This section searches 15 crystals of four elements for a crystal with a volume per atom of 20.737 Å³, to within 0.400 Å³. Each candidate in turn is calculated in Quantum ESPRESSO with PBEsol. Each candidate's mean atomic mass is known beforehand and appears in the table below.

\begin{tabular}{lr}
\hline
candidate & mean atomic mass (u) \\
\hline
ZrCuSiAs (P4/nmm) & 64 \\
VZn2BO6 (R3) & 29 \\
CaMgSi2O6 (R-3) & 22 \\
Mn3In2Co3N2 (Pmmm) & 60 \\
CoNi2PdGe4 (Pm) & 72 \\
ZrHfSiGe (Pmm2) & 93 \\
NiPdTe2Se2 (P2) & 96 \\
Al2GaSb2P (Imm2) & 66 \\
La2TiNiO6 (Fm-3m) & 48 \\
Li2Zn2PN (P-4m2) & 32 \\
Cu6TeSeS4 (P3m1) & 60 \\
Sc2AlGa2N5 (R-3m) & 33 \\
Sr2TiNbO6 (Fm-3m) & 41 \\
ZrSi4Ge2C3 (R3m) & 38 \\
ZrTi2W3N6 (P3m1) & 69 \\
\hline
\end{tabular}

Earlier results for crystals of four elements show that those with a higher mean atomic mass mostly have a larger volume per atom. This trend guides the choice of candidates.

For Sr2TiNbO6, the first candidate, the calculation gives 12.389 Å³.

With the last value too low, ZrHfSiGe is taken next, as its mean atomic mass (93 u) is higher. The calculation yields 17.937 Å³.

The result lies below the target. The next candidate therefore has a higher mean atomic mass, namely NiPdTe2Se2 at 96 u, and gives 20.765 Å³.

Here the target of 20.737 Å³ is met, and the crystal in question has been found after three runs.